# Screening crystals of space group Pmn2_1 for a target formation energy

We search 11 crystals of space group Pmn2_1 for a formation energy of −0.37 eV/atom, within 0.04 eV/atom, running PBEsol in Quantum ESPRESSO 7.5 on a single candidate at each step. For all candidates, the mean atomic mass is available beforehand, as listed below.

```
candidate	mean atomic mass (u)
AlGaPN	35
CdPbTe2	144
ScGaN2	36
MnCo2WP2	70
Hg2TeS	140
GaAlAs2	62
CoNiB2	35
Ni4SiGe	56
GaAlN2	31
CuAg2Sn	99
GaAlP2	40
```

Among crystals of space group Pmn2_1, a higher mean atomic mass mostly goes with a higher formation energy, according to earlier results. The search uses this to choose among the candidates.

For the first candidate, GaAlP2, the calculation yields a formation energy of −0.48 eV/atom. Too low, so we turn to Ni4SiGe, whose mean atomic mass of 56 u is higher. It gives −0.48 eV/atom. To bring the result up toward the target, we choose a higher mean atomic mass: GaAlAs2 with 62 u, giving −0.37 eV/atom. This meets the target of −0.37 eV/atom, and the search stops after three runs.